At which pressure does the lattice parameter b of TaSiSnC (Pmm2) reach 3.05 Å, within 0.01 Å? Calculations with PBE in CP2K answer this. The choice of setting is limited to 0, 2.5, 5, 7.5 and 10 GPa.

Start at 0 GPa. The result is 3.13 Å. So far the value is too high. Since pressure usually shortens the lattice parameters, we move to 5 GPa. The result is 3.05 Å. This meets the target 3.05 Å. No further runs are needed.